### Pressure required for a target band gap in MgO (rock salt)

The question was at which pressure the band gap of MgO (rock salt) reached 4.981 eV, within 0.030 eV. It was answered with PBEsol calculations in VASP 6.6.1. Runs were available for 0, 3, 6 and 9 GPa, and only for these.

The run at 0 GPa came first and yielded 4.650 eV. Next came 6 GPa, which gave 4.991 eV. It was chosen because the first run, made at an extreme setting, had given a value that was too low, leaving settings on one side only. With this the target of 4.981 eV was met within the tolerance, and the search stopped. Exactly 4.981 eV corresponded to about 5.82 GPa, by interpolation between the runs.